Using the unnamed code with HSE06, a series of runs is made to locate the share of Pb replaced by Sn at which the volume per atom of PbTe (rock salt) matches 33.983 Å³ to within 0.100 Å³. Runs may be carried out at 0, 25, 50, 75 and 100 %, and at no other settings.

The first run, at 50 %, gives 33.379 Å³.

This is below the target, and a single run does not show which way to move, so a second run is made at 25 %. It gives 33.996 Å³.

This falls within tolerance, so the search is complete after two runs.